### Finding the strain along [001] under uniaxial stress that brings Pb3SeS2 (I4/mmm) to a chosen mean nearest-neighbour distance

This search asks which strain along [001] under uniaxial stress gives Pb3SeS2 (I4/mmm) a mean nearest-neighbour distance of 2.9868 Å, to within 0.0010 Å. Each step is an r2SCAN calculation in the unnamed code. Each candidate setting must come from this list: 0, +0.5, +1 and +1.5 %.

Starting at 0 %, we get 2.9790 Å. So far the result is too low, and physics points the way: stretching a crystal usually moves its atoms apart. The search therefore tries +1 % and obtains 2.9935 Å. A linear estimate places the target around +0.54 %. We take the nearest setting, +0.5 %, and obtain 2.9864 Å. This one is within the tolerance, and the search finishes.